Calculations with PBEsol, performed in GPAW 26.7.0, are used to determine the biaxial strain in the (100) plane at which the minimum direct gap of NaLiCl2O8 (Amm2) equals 5.680 eV to within 0.007 eV. All structures were first relaxed using PBE, and the present calculations were performed on these relaxed structures. Calculations are available only at the following settings: -2.4, -1.2, 0, +1.2 and +2.4 %.

At -1.2 %, the initial calculation yields 5.819 eV. The result lies above the target. To establish which way to proceed, the calculation is repeated at +1.2 %, with the result 5.694 eV. The previous step went the right way without going far enough. A run at +2.4 %, beyond it, yields 5.658 eV. The search ends without a setting that satisfies the tolerance. Between the neighbouring settings +1.2 % and +2.4 % the result passes the target of 5.680 eV, but neither is close enough. The best available is +1.2 %, at 5.694 eV. Linear interpolation places the target at about +1.7 %.